## Matching a set value of minimum direct gap in a screen of crystals that contain tin

Among 10 crystals that contain tin, one with a minimum direct gap of 1.447 eV, within 0.030 eV, was sought. The minimum direct gap was calculated for one candidate at a time with FLEUR at the PBEsol level. The calculations were based on structures relaxed in advance with PBE+D3(BJ). Known values of the mean atomic mass for the candidates are listed as follows.

```
candidate  structure  mean atomic mass (u)
SnSeS           P3m1                    77
CdSnO2          I4mm                    66
SnSe2      CdI2 type                    92
MgSnO2          Imma                    44
SnSeS           P2/m                    77
SnPbP2           R3m                    97
ZnSnO2        P4/nmm                    54
SnS2          P6_3mc                    61
PtSnSe2S2         Pm                    89
HfSnSe3S        P3m1                    94
```

The selection is guided by earlier results for crystals that contain tin, in which a higher mean atomic mass mostly went with a smaller minimum direct gap.

1. A first calculation for CdSnO2 gave 0.877 eV.
2. Since the last result was too low, a candidate with a lower mean atomic mass was taken. For MgSnO2 (44 u), 1.741 eV was obtained.
3. A linear estimate from the last two results indicated a mean atomic mass of about 51 u. The nearest remaining candidate, ZnSnO2 (54 u), yielded 1.447 eV.

This crystal is therefore the one that was sought, and the search is ended.